At which biaxial strain in the (001) plane does the Drude plasma energy of AlRu (CsCl type) reach 7.674 eV, to within 0.008 eV? Calculations with optB88-vdW in VASP 6.6.1 can answer that. The search is confined to 0, +0.8, +1.6 and +2.4 %, as these are the only settings at which runs can be made.

To begin with, a calculation at 0 % yields 7.707 eV. With the first run at a limit of the range and its value too high, the remaining candidates all lie on one side. Trying +1.6 % next gives 7.612 eV. The last two points, joined by a straight line, suggest about +0.56 %. Taking the nearest setting, +0.8 %, the result is 7.675 eV. That meets the target within the tolerance, so no further runs are needed.

All the runs mentioned so far appear in the table below, listed in the order in which they were made.

```
strain (%)  Drude plasma energy (eV)
0                              7.707
1.6                            7.612
0.8                            7.675
```